Among 11 crystals of four elements, the aim is to find one whose minimum direct gap is 4.45 eV, within 0.10 eV. Each candidate is calculated in turn with evGW0@PBEsol using VASP. Structural relaxation was done beforehand with r2SCAN, a different method from that of the calculations themselves.

Already available for all candidates is the mean atomic mass, listed here:

| candidate | mean atomic mass (u) |
|---|---|
| Na2BiSbO4 (C2) | 55.09 |
| Ca2ZrTiO6 (P4/mmm) | 31.52 |
| Sc2AlInN4 (Cm) | 35.97 |
| Sr2ZrTiO6 (P4/mmm) | 41.03 |
| Ga2BAs2P (Imm2) | 55.18 |
| Ba2ZrTiO6 (P4/mmm) | 50.97 |
| K2BiSbO4 (C2) | 59.12 |
| AgSnBO4 (I-4) | 43.06 |
| Cs2BiSbO4 (C2) | 82.57 |
| AlGaIn2P4 (R3m) | 56.28 |
| CuBC4N4 (P-43m) | 17.84 |

In earlier results for crystals of four elements, mean atomic mass and minimum direct gap have mostly moved in opposite directions, a higher mean atomic mass going with a smaller minimum direct gap. This helps decide which candidate to try.

The search starts with K2BiSbO4, whose minimum direct gap comes out as 3.13 eV. The result is below the target. The next candidate, AgSnBO4, has a lower mean atomic mass of 43.06 u and gives 3.32 eV. Too low, so Sc2AlInN4 is tried next, with a lower mean atomic mass of 35.97 u. Its result is 2.85 eV. The result for Sc2AlInN4 moved away from the target, against the rule of thumb, so the mean atomic mass is not all that counts. The search continues. To bring the value up, a crystal with a lower mean atomic mass is chosen: CuBC4N4, at 17.84 u. It gives 5.91 eV. By a linear estimate from the last two results, the target lies near a mean atomic mass of 26.49 u. The closest remaining candidate is Ca2ZrTiO6 (31.52 u), which gives 4.49 eV. With this result the target is met, and the search among the crystals is complete.